Which of these 10 films that contain mercury has a band gap of 0.62 eV, give or take 0.07 eV? One candidate at a time, PBEsol calculations in Quantum ESPRESSO answer that. Here is the mean nearest-neighbour distance for each candidate, taken from earlier calculations:

\begin{tabular}{lrrr}
\hline
candidate & crystal structure & film & mean nearest-neighbour distance (Å) \\
\hline
ZnBeHg2(001) & P2\_1 & 12.6 Å & 2.3897 \\
CaHg(110) & CsCl type & 13.1 Å & 3.1775 \\
Hg5Te3Se2(11-20) & R3m & 9.0 Å & 2.6710 \\
HgTe(10-10) & wurtzite & 8.0 Å & 2.7610 \\
Hg2P3Cl(001) & C2/c & 3.7 Å & 2.3558 \\
Ca3Hg2(100) & P4/mbm & 4.2 Å & 3.0640 \\
Cd2Hg2Te3Se(11-20) & P3m1 & 11.3 Å & 2.7214 \\
ZnBeHgTe3(010) & Cm & 4.3 Å & 2.4632 \\
Hg2TeS(11-20) & R3m & 6.6 Å & 2.5719 \\
ScGaHgO4(11-20) & R3m & 6.7 Å & 1.9636 \\
\hline
\end{tabular}

For films that contain mercury, earlier results suggest that a larger mean nearest-neighbour distance usually comes with a smaller band gap, so the choice follows that trend. The first candidate is ZnBeHgTe3(010), and its band gap comes out as 1.85 eV. That is too high, so a crystal with a larger mean nearest-neighbour distance comes next: CaHg(110), whose mean nearest-neighbour distance is 3.1775 Å. It gives 0.00 eV. A straight line through the last two results puts the target at a mean nearest-neighbour distance of about 2.9381 Å. Of those left, Ca3Hg2(100) comes nearest (3.0640 Å), and it gives 0.00 eV. Since the result is below the target, I picked Cd2Hg2Te3Se(11-20), with a smaller mean nearest-neighbour distance of 2.7214 Å, and got 0.80 eV. From a linear estimate, the target should be near a mean nearest-neighbour distance of 2.7985 Å. Among the remaining crystals, HgTe(10-10) (2.7610 Å) is closest and gives 0.65 eV. This crystal matches 0.62 eV within tolerance, which ends the search.